Among 14 crystals that contain lead, one with a minimum direct gap of 0.622 eV ± 0.100 eV is to be found. r2SCAN calculations in VASP are made for one candidate at a time.

Values of formation energy, known for each candidate from previous calculations, are summarised in the following table.

```
candidate              formation energy (eV/atom)
Ba3Ta2PbO9 (P6_3/mmc)                       -2.99
TaPb2BiO6 (Amm2)                            -1.86
CdPbSe2 (P6_3mc)                            -0.63
CaMoPb2O6 (Fm-3m)                           -2.04
Mg2PbS3 (P-3m1)                             -1.29
Nb2SnPb3O9 (Pm)                             -2.09
Zn2Pb3Te4Se (C2/m)                          -0.43
HgPbSe2 (I4/mcm)                            -0.32
Pb2SbI (P3m1)                               -0.35
Al2SnPbO6 (I-42m)                           -2.24
CsPbICl2 (P4/mmm)                           -1.59
K2SnPbCl6 (P4/mmm)                          -1.56
SrZr2PbO6 (P4/mmm)                          -3.15
Zr2TiPb3O9 (Cmmm)                           -2.67
```

Earlier results for crystals that contain lead show that those with a higher formation energy mostly have a smaller minimum direct gap. This was used to guide the choice of candidates.

The search is started with Zr2TiPb3O9. Its minimum direct gap is found to be 2.971 eV. With the result above the target, Zn2Pb3Te4Se is calculated next, as its formation energy of -0.43 eV/atom is higher. This yields 0.608 eV. This crystal matches the target of 0.622 eV within the tolerance and is taken as the result of the search.